We sought which of 14 films that contain arsenic has an electron affinity of 3.54 eV, within 0.05 eV, calculating the electron affinity one candidate at a time with LAK in VASP 6.6.1. The crystal structures used in these calculations had previously been relaxed at the r2SCAN level. Earlier calculations provide the band gap for every candidate, as summarized below.

| candidate | crystal structure | film | band gap (eV) |
|---|---|---|---|
| Al2GaAs2P(11-20) | P3m1 | 7.9 Å | 1.7 |
| Al5As3P2(11-20) | R3m | 7.9 Å | 1.8 |
| BSi2As(110) | I-42d | 3.6 Å | 0.4 |
| BeSiAs2(110) | I-42d | 3.8 Å | 1.6 |
| RbAsF6(11-20) | R-3 | 3.8 Å | 7.0 |
| Al2AsP(11-20) | R3m | 7.9 Å | 1.9 |
| Al5SbAs2P2(010) | Imm2 | 8.1 Å | 1.1 |
| AlAs(10-10) | wurtzite | 6.9 Å | 2.1 |
| YAsO4(001) | I4_1/a | 11.1 Å | 4.7 |
| AlIn2As3(010) | Imm2 | 18.9 Å | 1.4 |
| GaInAs2(11-20) | P3m1 | 8.3 Å | 1.7 |
| GaIn4As5(11-20) | R3m | 8.5 Å | 1.4 |
| In3SbAsP(100) | Imm2 | 6.5 Å | 0.5 |
| Al3AsPN(010) | Imm2 | 7.4 Å | 1.2 |

Since earlier results for films that contain arsenic show that a larger band gap mostly goes with a smaller electron affinity, the candidates are chosen with this in mind.

1. The first candidate is BeSiAs2(110), with a calculated electron affinity of 4.24 eV.
2. Being too high, this led us to a candidate with a larger band gap, namely YAsO4(001) (4.7 eV), for which the calculation gives 3.06 eV.
3. With the result below the target, we turned to AlAs(10-10), whose band gap of 2.1 eV is smaller, and found 3.56 eV.

The search therefore ends with this crystal, which is the one that was sought.